This search covers 12 crystals that contain zinc and looks for an elastic constant C33 of 205.4 GPa within 6.0 GPa, using SevenNet-0 as implemented in SevenNet for one candidate after another. Earlier calculations give the formation energy for each candidate, as listed below.

| candidate | structure | formation energy (eV/atom) |
|---|---|---|
| MgZn2CdS4 | P3m1 | −0.8952 |
| Zn2SeS | R-3m | −0.4522 |
| ZnNiTe2 | R3m | −0.2780 |
| Mg2ZnCuO4 | P-6m2 | −1.8052 |
| Mg2Zn3Cd2O7 | R3m | −1.6437 |
| ZnCdSn2O4 | P4/mmm | −0.8837 |
| MgZnCd3Te5 | R3m | −0.5632 |
| ZnCrFeHg | P4mm | 0.2862 |
| Zn2In2CdO6 | R3m | −1.3955 |
| ZnGeAs2 | I-42d | −0.1668 |
| ZnAgAsO4 | I-4 | −1.1062 |
| ZnHgSn2O6 | R3 | −1.3078 |

Among crystals that contain zinc, a higher formation energy mostly goes with a lower elastic constant C33, according to earlier results. This tells us where to look first.

We begin with MgZn2CdS4 and obtain 101.6 GPa. To bring the value up we choose a lower formation energy: Mg2Zn3Cd2O7 has −1.6437 eV/atom and gives 206.9 GPa. This is close enough to the target of 205.4 GPa, and the search ends with this crystal after two runs.